The density of ZrSiC2 (P6_3mc) as a function of biaxial strain in the (0001) plane

At what biaxial strain in the (0001) plane does the density of ZrSiC2 (P6_3mc) reach 4.660 g/cm³ within 0.010 g/cm³? Runs with PET-OMAD-S+D3(BJ) in UPET settle this. Calculations are available only at -2.4, -1.2, 0, +1.2 and +2.4 %, so the answer must be chosen from these settings.

In the first run, at 0 %, the value obtained is 4.598 g/cm³. The value so far is too low. Since stretching a crystal usually lowers its density, the next run uses -2.4 %, which gives 4.746 g/cm³. A linear estimate places the target at about -1.0 %. At -1.2 %, the nearest available setting, the result is 4.666 g/cm³. This meets the target of 4.660 g/cm³ within the tolerance, and no further runs are needed.